Which of 15 films that contain hafnium has an ionisation energy of 3.76 eV, within 0.20 eV? We calculate the ionisation energy with LDA in SIESTA 5.4.2, one candidate at a time. Before these calculations, all structures were relaxed with PBEsol. For each candidate, the band gap is known from earlier calculations, as shown in the table.

```
candidate          crystal structure    film  band gap (eV)
Y2Hf2O7(010)                    C2/m   9.4 Å          3.583
HfGeO4(001)                   I4_1/a   5.2 Å          3.334
HfSO(001)                      P2_13  11.3 Å          1.970
HfSiO4(110)                 I4_1/amd   4.6 Å          3.891
HfSiC2(11-20)                    R3m   8.2 Å          0.703
HfTiSe4(110)                I4_1/amd   9.3 Å          0.713
HfZn2SnO6(010)                P2_1/c   5.4 Å          1.694
ZrHfO4(010)                   P2_1/c   7.3 Å          3.506
Hf2CoAuSn2(11-20)                R3m   4.4 Å          0.168
HfTiO4(001)                     P2_1  15.1 Å          2.501
Sr2ZrHfN4(010)                  C2/m   8.3 Å          0.345
Rb2CaHfSe4(010)                 C2/m   4.0 Å          2.445
HfPbO3(001)                     Pnma  11.6 Å          2.063
HfO2(100)                     Pca2_1  10.4 Å          3.990
HfSnO4(010)                     Cmmm  10.2 Å          1.107
```

Earlier results for films that contain hafnium show that those with a larger band gap mostly have a higher ionisation energy. We use this to guide the choice.

1. Starting with Rb2CaHfSe4(010), we get an ionisation energy of 5.11 eV.
2. Since we are above the target, we move to a smaller band gap and try HfSnO4(010), with a band gap of 1.107 eV. This gives 7.19 eV.
3. This goes against the rule of thumb: HfSnO4(010) takes us further from the target. Clearly the band gap is not the only factor, and the search goes on. We need a lower result, which points to a smaller band gap. Sr2ZrHfN4(010), with 0.345 eV, gives 2.27 eV.
4. A linear estimate gives a band gap of about 0.576 eV for the target. The nearest remaining candidate is HfSiC2(11-20) (0.703 eV), which gives 3.84 eV.

That is close enough to the target of 3.76 eV, so the search ends with this crystal after four runs.